Which of 12 crystals that contain chlorine has a minimum direct gap of 7.911 eV, within 0.300 eV? Candidates were calculated one at a time with G0W0@PBEsol in VASP. The crystal structures had been relaxed with PBE+D3(BJ) beforehand. The mean atomic mass of each candidate was already known and is listed below.

| candidate | mean atomic mass (u) |
|---|---|
| BiTeCl (P6_3mc) | 124 |
| Ag2ICl (P4mm) | 95 |
| As2Te2ICl (P3m1) | 95 |
| AlCl3 (C2/m) | 33 |
| BiClO (P4/nmm) | 87 |
| Cu2ICl (P4mm) | 72 |
| InTeCl (P6_3mc) | 93 |
| Sc2Te2ICl (P3m1) | 85 |
| YTeCl (P6_3mc) | 84 |
| CdHgCl4 (P-4m2) | 76 |
| MgCl2 (R-3m) | 32 |
| TiAsCl (P3m1) | 53 |

The candidates were ordered using earlier results for crystals that contain chlorine: in those, a higher mean atomic mass mostly meant a smaller minimum direct gap. First, BiClO was calculated: 3.806 eV. The result was too low. Next came AlCl3, with a lower mean atomic mass of 33 u, which gave 7.915 eV. This was the crystal that was sought, and the search stopped after two runs.